Using PBEsol in VASP 6.6.1, we searched for the biaxial strain in the (001) plane that brings the Fermi velocity of ZrN (rock salt) to 10.374 ×10⁵ m/s, with a tolerance of 0.030 ×10⁵ m/s. The calculations could only be carried out at -3, -1.5, 0, +1.5 and +3 %, so the answer has to be read from these settings.

The first run, at -3 %, gave 10.485 ×10⁵ m/s. Since the first result was too high and had come from a setting at the edge of the range, every remaining candidate lay on a single side of it. The search moved to 0 %, and this run gave 10.298 ×10⁵ m/s. A straight line through the last two runs reaches the target at about -1.2 %. The nearest available setting is -1.5 %, and the run there gave 10.387 ×10⁵ m/s. Since this is within the tolerance, the search was complete.